The aim is to find the pressure at which InAlN2 (P-4m2) has a lattice parameter a of 3.2504 Å, to within 0.0020 Å. Calculations use PET-MAD-S 1.6 in UPET 0.3.1. Calculations can be done at 0, 1.5, 3 and 6 GPa only, which sets the resolution of the answer.

A first run at 0 GPa yields 3.2855 Å. The current result is too high, and pressure usually shortens the lattice parameters. The search accordingly continues with 3 GPa and obtains 3.2669 Å. A linear estimate from the last two runs puts the target near 5.7 GPa. We run at 6 GPa, the closest available setting, and obtain 3.2495 Å. The result is close enough to 3.2504 Å, and no further runs are needed.